Target: a density of states near the Fermi level of 1.078 states/eV per atom ± 0.008 states/eV per atom for Al3Cu2Ru5 (P2/m), by adjusting the pressure. Calculations: PW91, SIESTA 5.4.2. Runs are only possible at the settings 0, 5, 10, 15 and 20 GPa.

A first run at 0 GPa yields 1.100 states/eV per atom. 10 GPa is tried next and gives 1.029 states/eV per atom. It was the only direction left, because the first run used an extreme setting and its value was too high. A linear estimate from the last two points puts the target near 3.1 GPa. We run at 5 GPa, the closest setting, and get 1.062 states/eV per atom. Between 0 GPa and 5 GPa there is no further setting, and the target 1.078 states/eV per atom lies between their results. Neither is within the tolerance. The closest result is 1.062 states/eV per atom, from 5 GPa. Interpolating linearly, the target would be met at about 2.9 GPa.

The runs discussed on this page are summarised in the table below, in the order they were made.

\begin{tabular}{lr}
\hline
pressure (GPa) & DOS within 0.2 eV of the Fermi level (states/eV per atom) \\
\hline
0 & 1.100 \\
10 & 1.029 \\
5 & 1.062 \\
\hline
\end{tabular}